# Which of the crystals that contain vanadium has the wanted shear modulus?

The task is to find which of 14 crystals that contain vanadium has a shear modulus of 88.11 GPa, within 6.00 GPa. The shear modulus is calculated one candidate at a time with MACE-MPA-0 in MACE. Here is the volume per atom of each candidate, taken from earlier calculations:

\begin{tabular}{lr}
\hline
candidate & volume per atom (Å³) \\
\hline
V4Ni4Si3Ge (Pm) & 12.41 \\
VSb3N5 (Cm) & 16.18 \\
TaNbV3Mn (R3m) & 14.76 \\
TiTa3VC5 (I4mm) & 10.62 \\
Hf2NbVO8 (Cmm2) & 12.30 \\
VNiPt (P4/mmm) & 15.18 \\
V5Mn5Si6 (P31m) & 12.45 \\
V2Ir3Ru3 (R-3m) & 14.04 \\
ZrVCN (P4/mmm) & 10.84 \\
VCo3 (I4/mmm) & 11.07 \\
TaVCN (P3m1) & 10.23 \\
TaVBe2Ga2 (P-6m2) & 12.73 \\
Zr2VCN2 (Imm2) & 11.43 \\
VInO3 (R3c) & 11.74 \\
\hline
\end{tabular}

Earlier results for crystals that contain vanadium show that those with a larger volume per atom mostly have a lower shear modulus. That gives a sensible way to choose which candidate to try.

The first candidate is Zr2VCN2, and its shear modulus comes out at 124.90 GPa. That is too high, so the next candidate should have a larger volume per atom: TaVBe2Ga2, with a volume per atom of 12.73 Å³. It gives 101.57 GPa. From a linear estimate based on the last two results, a volume per atom of about 13.48 Å³ is needed. Among the remaining crystals V2Ir3Ru3, at 14.04 Å³, is nearest to that. It gives 178.98 GPa. Against expectation, the result for V2Ir3Ru3 is further from the target. The volume per atom is evidently not the whole story, so the search continues. To bring the value down toward the target, a larger volume per atom was tried: VSb3N5, at 16.18 Å³, which gave 15.28 GPa. Drawing a straight line through the last two points, the target should lie near a volume per atom of 15.23 Å³. The closest remaining candidate is VNiPt at 15.18 Å³, which gives 21.42 GPa. That is too low, so the next candidate should have a smaller volume per atom: TaNbV3Mn, with a volume per atom of 14.76 Å³. It gives 86.65 GPa. This is close enough to the target of 88.11 GPa, so the search ends here, after six runs.